The pressure at which the change in volume per atom of ReB2 (P6_3/mmc) reaches -3.2 % within 0.1 % is sought. It is determined by PBEsol calculations with the unnamed plane-wave code. The settings available for runs are limited to 4, 8, 12 and 16 GPa.

The first run, at 4 GPa, gives -1.1 %.

A result above the target was obtained at the very first setting, which lay at one end of the range. Only one direction was therefore left open, and 8 GPa was run next, giving -2.2 %.

A linear estimate from the last two runs puts the target near 11.6 GPa. At 12 GPa, the closest setting available, -3.2 % is obtained.

This result lies within the tolerance of the target value, so no further runs were made.